I searched for the biaxial strain in the (001) plane at which the in-plane stress of Na2S (antifluorite) comes to 1.241 GPa, with a tolerance of 0.100 GPa, running PBEsol in Quantum ESPRESSO 7.5. The only settings I can do runs at are -2, -1, +1 and +2 %.

At -2 % the first calculation gives -1.308 GPa. The result so far is too low, and more stretching needs more tensile stress. That points to -1 %, and the run there gave -0.638 GPa. A linear estimate from the last two runs gives roughly +1.8 %, so the next run was at +2 %, the closest I can do, with 1.191 GPa. Since this is within the tolerance, I ended the search here.